A wanted surface energy and where to find it among films with (11-20) faces

Our task is to find, among 14 films with (11-20) faces, a crystal with a surface energy of 0.96 J/m², within 0.05 J/m². Each candidate is calculated in turn with PET-MAD-S 1.6+D3(BJ), using UPET.

The table below gives the mean nearest-neighbour distance of every candidate, taken from earlier calculations.

| candidate | crystal structure | film | mean nearest-neighbour distance (Å) |
|---|---|---|---|
| MgZnO2(11-20) | P3m1 | 6.6 Å | 1.9010 |
| ZnInAsSe(11-20) | R3m | 12.5 Å | 2.4680 |
| Na6BiSb(11-20) | P-6m2 | 5.4 Å | 3.0529 |
| Ag2IBr(11-20) | R3m | 4.5 Å | 2.6651 |
| Ga2InSbAs2(11-20) | P3m1 | 8.5 Å | 2.5166 |
| GaAlAs2(11-20) | P3m1 | 10.0 Å | 2.4263 |
| Ga2AsP(11-20) | P3m1 | 5.9 Å | 2.3506 |
| BaCaF4(11-20) | R-3m | 4.1 Å | 2.3007 |
| RbLaF4(11-20) | R-3m | 4.2 Å | 2.3686 |
| AlGaInAs3(11-20) | P3m1 | 4.2 Å | 2.4341 |
| Al4C3(11-20) | R-3m | 8.3 Å | 1.9463 |
| Al3GaSb4(11-20) | R3m | 11.0 Å | 2.6425 |
| ZnAlPS(11-20) | R3m | 13.4 Å | 2.2914 |
| CsRbTiF6(11-20) | P3m1 | 12.1 Å | 2.0879 |

Earlier results for films with (11-20) faces show that those with a larger mean nearest-neighbour distance mostly have a lower surface energy, and this guides our choice among the candidates.

We start with AlGaInAs3(11-20), whose surface energy comes out as 0.66 J/m². To raise the result, a candidate with a smaller mean nearest-neighbour distance is selected: ZnAlPS(11-20) (2.2914 Å), giving 0.94 J/m². With this result inside the tolerance, we have found the crystal we were looking for.